This section seeks the pressure for which YAlO3 (P3m1) attains a volume per atom of 11.29 Å³, allowing a deviation of 0.04 Å³. The volume per atom is calculated with PBEsol using GPAW. Runs were possible at 0, 2, 4 and 6 GPa only, and the discussion below is confined to these settings.

The search begins at 0 GPa, where the result is 11.81 Å³.

At 4 GPa, the calculation gives 11.31 Å³. This setting was selected because the preceding value was too high and because pressure lowers the volume per atom. With this result, the target of 11.29 Å³ is met within the tolerance, and the search concludes after two runs.